The goal is a transverse strain of 0.253 % for Ti3W4 (Fmmm), within 0.050 %, by adjusting the strain along [001] under uniaxial stress. The runs below were done with PBE in SIESTA 5.4.2. Runs can be set up at -1.6, -0.8, +0.8 and +1.6 %, but not at any setting other than these.

The first calculation is at +0.8 % and yields -0.264 %. Here it helps to recall that a crystal that is stretched in one direction usually shrinks across it. The value is currently too low, so the next run uses -1.6 % and gives 0.537 %. A straight line through the last two runs reaches the target at about -0.75 %. The nearest available setting is -0.8 %, which gives 0.271 %. That is within tolerance of the target, so the search stops here.